Calculations with MACE-MPA-0 in MACE 0.3.16 determine at which pressure the change in volume per atom of Ca2AuN (Heusler) reaches -9.22 %, to within 0.40 %. Only the settings 2.5, 5, 7.5 and 10 GPa can be computed.

At 10 GPa, the first run yields -11.39 %.

The opening run, at an extreme setting, gave too low a value. That leaves settings on a single side. Next is 7.5 GPa, with a result of -9.22 %. This is within the tolerance, so the search ends.